The aim was to find which of 11 single layers had a minimum direct gap of 1.267 eV, within 0.070 eV. The minimum direct gap was calculated for one candidate at a time with PBEsol in the unnamed code. The table below lists the mean nearest-neighbour distance of each candidate, taken from earlier calculations.

```
candidate      mean nearest-neighbour distance (Å)
Bi6Te4Se4S                                  2.9566
MoS2                                        2.3909
MgTiO3                                      1.9042
GeSnO2                                      2.0417
InBiTe3                                     2.9860
ThTe2I2                                     2.9841
InBiS3                                      2.6561
Ga2SbAsTe3Se3                               2.5434
Sn4BrN4Cl3                                  2.2911
InBiSe3                                     2.7810
Sn2AsPCl2                                   2.4047
```

The choice was guided by earlier results for single layers, in which a larger mean nearest-neighbour distance mostly went with a smaller minimum direct gap.

The calculation for InBiS3, taken first, gave 1.784 eV.

This was too high, so a crystal with a larger mean nearest-neighbour distance came next: Bi6Te4Se4S, whose mean nearest-neighbour distance was 2.9566 Å. It gave 1.139 eV.

Being too low, the result pointed to a smaller mean nearest-neighbour distance. InBiSe3 (2.7810 Å) was calculated next and gave 1.486 eV.

The search ended without a match. From the results so far and the rule that guided the search, the wanted crystal was expected to have a mean nearest-neighbour distance between 2.7810 Å and 2.9566 Å, but none of the untried candidates fell in that range. The closest result was that of Bi6Te4Se4S, at 1.139 eV.